Finding the strain along [111] under uniaxial stress at which LaAlO3 (cubic perovskite) has the desired transverse strain

The task is to find the strain along [111] under uniaxial stress that gives LaAlO3 (cubic perovskite) a transverse strain of -0.16 % within 0.03 %. Each run is a PET-OMat-S calculation in UPET. We can run the calculations at -1.6, -0.8, +0.8 and +1.6 % and at no other setting.

The first run is at +1.6 % and gives -0.30 %.

So far the value is too low. The next setting follows from the fact that a crystal that is stretched in one direction usually shrinks across it, which points to -0.8 %. Its result is 0.16 %.

From the last two runs, a linear estimate lands at about +0.87 %. At +0.8 %, the closest setting available, the result is -0.15 %.

The value is acceptably close to -0.16 %, so no further runs are needed.

The runs from the description above, listed in the order they were done:

| strain (%) | transverse strain (%) |
|---|---|
| 1.6 | -0.30 |
| -0.8 | 0.16 |
| 0.8 | -0.15 |